## Searching crystals of space group Cm for a target bulk modulus

Which of 14 crystals of space group Cm has a bulk modulus of 62.64 GPa, within 5.00 GPa? We calculate the bulk modulus candidate by candidate with MACE-MPA-0+D3(BJ) in MACE.

For each candidate, the mean nearest-neighbour distance is known from earlier calculations. The table lists these values.

```
candidate,mean nearest-neighbour distance (Å)
ScZn2Al3O8,1.90
Ga8Se7S,2.43
GeSnBi4Te8,3.03
AlIn5P2N4,2.15
MgCd2HgS4,2.49
Y2Sc3AlN6,2.19
MgZn3Cd2O6,2.02
Zn3Cd5S8,2.41
Al3Ga3SbAs5,2.46
CaMg2ZnCd2Se6,2.57
Ga3In3Sb4P2,2.54
MgZn5O6,1.98
Ga2TeSe,2.49
LuGa3O6,1.90
```

Among crystals of space group Cm, a larger mean nearest-neighbour distance has mostly gone together with a lower bulk modulus in earlier results, and the search makes use of this.

The first candidate is LuGa3O6, and its bulk modulus comes out as 137.84 GPa. To lower the result, we pick Zn3Cd5S8, whose mean nearest-neighbour distance is larger at 2.41 Å. The calculation gives 63.50 GPa. This crystal matches the target of 62.64 GPa, and the search stops after two runs.